Among 11 crystals that contain magnesium, which one has a band gap of 1.7 eV (within 0.1 eV)? We compute candidates singly with LAK in VASP. For each candidate, the table gives the mean nearest-neighbour distance known from earlier calculations.

| candidate | mean nearest-neighbour distance (Å) |
|---|---|
| BaCaMg4As4 (P2/m) | 2.7750 |
| MgPd (CsCl type) | 2.7759 |
| Mg3SnO4 (Pm-3m) | 2.2842 |
| Mg3Te2Se (Immm) | 2.8518 |
| MgPb3S4 (Pm-3m) | 2.9738 |
| CaMgF4 (I4_1md) | 2.0177 |
| MgSn2O5 (Cmcm) | 2.0151 |
| Mg2TiSnO6 (Pmm2) | 1.9379 |
| LiMg (WC type) | 3.1022 |
| MgAl2C2 (P-3m1) | 2.0995 |
| MgScSe2I (I-4m2) | 2.6901 |

Among crystals that contain magnesium, a larger mean nearest-neighbour distance mostly goes with a smaller band gap, according to earlier results. This guides our choice of candidates.

1. The first candidate is CaMgF4, and its band gap comes out as 7.2 eV.
2. The result exceeds the target. Next comes LiMg, whose mean nearest-neighbour distance is larger at 3.1022 Å, and it yields 0.0 eV.
3. Fitting a straight line to the last two results places the target at a mean nearest-neighbour distance of about 2.8461 Å. Mg3Te2Se, at 2.8518 Å, is the closest of those left, and its result is 1.0 eV.
4. A linear estimate from the last two results suggests a mean nearest-neighbour distance of roughly 2.6765 Å. The closest remaining candidate is MgScSe2I (2.6901 Å), which yields 2.3 eV.
5. A straight line through the last two results places the target at a mean nearest-neighbour distance of about 2.7647 Å. Among the remaining candidates, BaCaMg4As4 comes nearest, with 2.7750 Å, and gives 1.7 eV.

That matches the target 1.7 eV within the tolerance, and the search stops at this crystal after five runs.